# Which biaxial strain in the (001) plane gives TaVO5 (C2/m) the wanted band gap

PBE calculations in CP2K 2026.2 are used to find at which biaxial strain in the (001) plane the band gap of TaVO5 (C2/m) equals 1.465 eV, within 0.010 eV. Calculations can be carried out only at the following settings: -1, 0, +1 and +2 %.

A first run at -1 % yields 1.691 eV.

With the first run at the end of the available range and its result too high, all remaining candidates lie on one side. 0 % is tried next and gives 1.627 eV.

Using a straight line through the last two runs, the estimate is about +2.5 %. The nearest setting, +2 %, yields 1.465 eV.

That result lies within the tolerance, so the search stops here after three runs.